Crystals of space group I4_1/a that contain oxygen: looking for a given longitudinal speed of sound

This search goes through 10 crystals of space group I4_1/a that contain oxygen to find one with a longitudinal speed of sound of 6.42 km/s within 0.10 km/s. Candidates are calculated one by one using PET-OMAD-S in UPET.

We start from the mean nearest-neighbour distance of each candidate, which earlier calculations provide. The table shows the values.

<table>
<tr><th>candidate</th><th>mean nearest-neighbour distance (Å)</th></tr>
<tr><td>CaMoO4</td><td>1.887</td></tr>
<tr><td>VPO4</td><td>1.659</td></tr>
<tr><td>NaIO4</td><td>1.950</td></tr>
<tr><td>HfSiO4</td><td>1.736</td></tr>
<tr><td>BiVO4</td><td>1.840</td></tr>
<tr><td>HfGeO4</td><td>1.836</td></tr>
<tr><td>WPbO4</td><td>1.930</td></tr>
<tr><td>BaMoO4</td><td>1.934</td></tr>
<tr><td>SrMoO4</td><td>1.908</td></tr>
<tr><td>YAsO4</td><td>1.832</td></tr>
</table>

Among crystals of space group I4_1/a that contain oxygen, a larger mean nearest-neighbour distance mostly goes with a lower longitudinal speed of sound, according to earlier results. That helps us decide which candidate to try. First we calculate WPbO4 and get 3.44 km/s. To bring the result up, we choose HfSiO4, whose mean nearest-neighbour distance of 1.736 Å is smaller. Its result is 7.15 km/s. To bring the result down, we choose YAsO4, whose mean nearest-neighbour distance of 1.832 Å is larger. Its result is 6.59 km/s. Fitting a straight line to the last two results gives a mean nearest-neighbour distance of about 1.861 Å. The best match left is BiVO4 (1.840 Å), which comes out at 5.23 km/s. Too low. We pick HfGeO4, whose mean nearest-neighbour distance is smaller at 1.836 Å, and obtain 6.45 km/s. Its value is close enough to 6.42 km/s, which makes it the crystal we wanted. The search took five runs.